Finding the share of As replaced by Bi that gives InAs (zinc blende) the wanted density

At which share of As replaced by Bi does the density of InAs (zinc blende) reach 6.1 g/cm³, within 0.1 g/cm³? I ran PBEsol calculations in the unnamed plane-wave code to find out. The settings we could run are 0, 25, 50, 75 and 100 %. Nothing in between was computed.

Starting at 50 % gives 6.5 g/cm³. That's too high, and one run doesn't show which way to go, so the next is at 25 %. It gives 6.1 g/cm³. Good enough. The search ends here, after two runs in total.